It was to be determined which of 12 crystals of space group C2 has a formation energy of -1.024 eV/atom within 0.080 eV/atom. Candidates were calculated one after the other using Quantum ESPRESSO 7.5 at the PBE level.

The following table lists the candidates together with their known mean atomic mass.

| candidate | mean atomic mass (u) |
|---|---|
| Si3GeSn2N8 | 36 |
| CdSi2SnO7 | 36 |
| ScAlN2O8 | 19 |
| Ga4N3F3 | 38 |
| CdHg5Se6 | 132 |
| YSc2Al2GaN6 | 32 |
| CdHg5S6 | 109 |
| AlGa2P3O12 | 25 |
| Li4NbSbO6 | 28 |
| GaInAsP | 73 |
| CdHg5Te6 | 157 |
| V2AuRuO7 | 47 |

Earlier results for crystals of space group C2 show that those with a higher mean atomic mass mostly have a higher formation energy. This is used to guide the choice of candidates.

The search was started with CdHg5S6. Its formation energy was found to be -0.212 eV/atom.

A result above the target was obtained, so GaInAsP was selected, having a lower mean atomic mass of 73 u. The calculation gave -0.287 eV/atom.

The value exceeds the target. Accordingly, YSc2Al2GaN6, whose mean atomic mass is lower at 32 u, was calculated next and yielded -1.191 eV/atom.

A linear estimate from the last two results placed the target at a mean atomic mass of about 40 u. The nearest candidate left was Ga4N3F3 (38 u), which gave -1.057 eV/atom.

The target of -1.024 eV/atom is thus met within the tolerance, and the search is concluded after four runs.